To find the pressure that brings the density of SrGeO3 (cubic perovskite) to 6.42 g/cm³, within a tolerance of 0.02 g/cm³, a sequence of r2SCAN calculations was run with GPAW 26.7.0. Calculations are available only at 0, 5, 10 and 15 GPa, so the answer has to be drawn from these settings.

The search begins at 10 GPa, where the result is 6.55 g/cm³. The result so far was too high, and since pressure raises the density, the next run used 5 GPa, which gave 6.41 g/cm³. The result is therefore close enough to the target, and the search concluded after two runs.